A target defect formation energy among point defects in crystals that contain scandium

We search 12 point defects in crystals that contain scandium for a defect formation energy of 13.242 eV, within 0.400 eV, calculating one candidate after another with PBEsol as implemented in VASP 6.6.1.

The outward shift of the neighbours of every candidate is already known from earlier calculations. The table below collects these values.

| candidate | crystal structure | defect | mean outward shift of neighbours (Å) |
|---|---|---|---|
| Sc2Ni2BiSb | R3m | Ni-on-Sc antisite (10-fold site), cell of 24 atoms | -0.01 |
| ScGaN2 | Imma | N vacancy (next to 3 Ga and 3 Sc), cell of 31 atoms | -0.01 |
| Sr2Sc2As2C | P-6m2 | Sc vacancy (6-fold site), cell of 27 atoms | -0.01 |
| ScAlGaInN4 | P2/m | In-on-Al antisite, cell of 32 atoms | 0.12 |
| Sc2AlN3 | P-3m1 | Al vacancy, cell of 23 atoms | 0.12 |
| Sc2ZnSiO6 | P2_1/c | Si vacancy, cell of 39 atoms | 0.17 |
| LaSc2BiO6 | R3 | O vacancy (3-fold site), cell of 29 atoms | 0.14 |
| ScAlIn2N4 | C2/m | Sc vacancy, cell of 31 atoms | 0.14 |
| Sc2Al3InN6 | Cm | In-on-Al antisite (site 2 of 3), cell of 36 atoms | 0.12 |
| ScAlIn2O6 | R3 | Al vacancy, cell of 39 atoms | 0.21 |
| YSc3InN5 | Cm | N vacancy (next to 2 In and 4 Sc), cell of 29 atoms | 0.06 |
| ScGaIn2O6 | R3 | In-on-Ga antisite, cell of 40 atoms | 0.12 |

Looking at earlier results for point defects in crystals that contain scandium, a larger outward shift of the neighbours usually comes with a higher defect formation energy. The search makes use of this.

1. The search opens with the N vacancy in YSc3InN5, and its defect formation energy is 2.307 eV.
2. With the result below the target, we try the Al vacancy in ScAlIn2O6, whose outward shift of the neighbours of 0.21 Å is larger. Its result is 13.007 eV.

So this crystal is the one sought, found in two runs.